For Ga2O3 (R-3c), the electronic permittivity should come to 4.63, within 0.02. Calculations with PBEsol in the unnamed code determine the biaxial strain in the (0001) plane needed. Calculations are available only at the following settings: -2.4, -1.2, 0, +1.2 and +2.4 %.

Starting at 0 %, the run gives 4.44.
This is too low, and one run does not show which way to go. A second run at -1.2 % gives 4.37.
Drawing a straight line through the last two results puts the target near +3.3 %. At the nearest setting, +2.4 %, the result is 4.62.
That falls within the tolerance, which ends the search. It took three runs in total.